## Screening crystals that contain ruthenium by elastic constant C33

This search goes through 12 crystals that contain ruthenium for an elastic constant C33 of 389 GPa, within 6 GPa. MACE-MPA-0 calculations in MACE 0.3.16 treat one candidate at a time. Earlier calculations give the formation energy of each candidate:

\begin{tabular}{lrr}
\hline
candidate & structure & formation energy (eV/atom) \\
\hline
Co3Ru2W & P3m1 & 0.175 \\
Sr3Ru2SnO9 & P4/mmm & -2.025 \\
AlRuBi2O6 & P4/mmm & -1.515 \\
Ru7Si4 & P-6m2 & -0.253 \\
CoNi2PtRu4 & P4/mmm & 0.151 \\
V7Ru & I4/mmm & -0.176 \\
SrCaRu2O6 & P4/mmm & -1.846 \\
Ru6Si2Ge & P-62m & -0.156 \\
NiRu2 & I4/mmm & 0.135 \\
TiRuO4 & P-42\_1m & -2.101 \\
LaRu3As2 & P6/mmm & -0.484 \\
CoRu2Mo & P4/mmm & 0.025 \\
\hline
\end{tabular}

In earlier results for crystals that contain ruthenium, formation energy and elastic constant C33 mostly rise together. A candidate with a higher formation energy is therefore expected to have a higher elastic constant C33.

The first candidate is Co3Ru2W, with an elastic constant C33 of 396 GPa. The last result is too high. A lower formation energy points to CoRu2Mo (0.025 eV/atom), which gives 385 GPa. A match. Search finished after two runs.